### Search for a target minimum direct gap among crystals that contain phosphorus

We search 13 crystals that contain phosphorus for a minimum direct gap of 1.01 eV, within 0.09 eV, calculating one candidate at a time with G0W0@PBE in VASP 6.6.1. Before these calculations, all structures had been relaxed with LDA. The table below gives the known mean atomic mass of every candidate.

| candidate | structure | mean atomic mass (u) |
|---|---|---|
| AlIn3P4 | P-43m | 62 |
| GaInP2 | P3m1 | 62 |
| BiPS4 | I-4 | 61 |
| GaIn3SbP3 | R3m | 79 |
| Ga2AsP | P-4m2 | 61 |
| InP | zinc blende | 73 |
| AlGa3P4 | P-43m | 45 |
| AlP | zinc blende | 29 |
| In4AsP3 | Pmm2 | 78 |
| In2AsP | P-4m2 | 84 |
| InP | wurtzite | 73 |
| In3AsP2 | Imm2 | 80 |
| GaP | zinc blende | 50 |

Since earlier results for crystals that contain phosphorus mostly pair a higher mean atomic mass with a smaller minimum direct gap, the candidates are chosen accordingly.

For the first candidate, GaInP2, the minimum direct gap comes out as 1.48 eV. This lies above the target. With its higher mean atomic mass of 73 u, InP (zinc blende) is calculated next and gives 1.37 eV. The result exceeds the target. The next candidate therefore has a higher mean atomic mass: GaIn3SbP3 (79 u), which gives 0.56 eV. Joining the last two results by a straight line gives about 76 u as the mean atomic mass for the target. In4AsP3, with 78 u, is nearest among those left and gives 1.00 eV. With a result inside the tolerance, this is the crystal sought, found after four runs.